The aim is to find the share of Se replaced by N that brings the Debye temperature of ScSe (rock salt) to 786 K, within a tolerance of 40 K. The calculations are carried out with PET-OMAD-S in UPET. Calculations could be carried out only at the following settings: 0, 25, 75 and 100 %.

The series began at 100 %, with a result of 891 K. Because the first run was made at the extreme setting and its result was too high, the search can proceed in one direction only. The run at 75 % followed and gave 696 K. The target of 786 K is bracketed by the results for 75 % and 100 %, which are neighbours among the available settings. Both miss the tolerance, so no setting is accepted. The result for 75 % is the closest, at 696 K. By linear interpolation the target would be reached at about 87 %.